## Finding a target density among crystals of space group P6_3/mmc that contain oxygen

Which of these 11 crystals of space group P6_3/mmc that contain oxygen reaches a density of 4.386 g/cm³, to within 0.200 g/cm³? Candidates were calculated one by one, PBEsol in the unnamed plane-wave code. Known beforehand for each candidate is its mean atomic mass:

<table>
<tr><th>candidate</th><th>mean atomic mass (u)</th></tr>
<tr><td>AlInO3</td><td>38.0</td></tr>
<tr><td>YAuO2</td><td>79.5</td></tr>
<tr><td>LaCuO2</td><td>58.6</td></tr>
<tr><td>LiNbO2</td><td>33.0</td></tr>
<tr><td>SrTiO3</td><td>36.7</td></tr>
<tr><td>NaLiO2</td><td>15.5</td></tr>
<tr><td>LuAlO3</td><td>50.0</td></tr>
<tr><td>CdO</td><td>64.2</td></tr>
<tr><td>ScAuO2</td><td>68.5</td></tr>
<tr><td>Mg2ZnO3</td><td>27.0</td></tr>
<tr><td>Mg2AlInO5</td><td>30.0</td></tr>
</table>

Previous results for crystals of space group P6_3/mmc that contain oxygen say that a higher mean atomic mass mostly means a higher density, at least within this group. The search relies on that.

ScAuO2 first: 8.401 g/cm³.

The result is too high. Mg2AlInO5, whose mean atomic mass is 30.0 u and so lower, gives 4.383 g/cm³.

That is close enough to 4.386 g/cm³ to be within the tolerance, so this crystal is the one sought.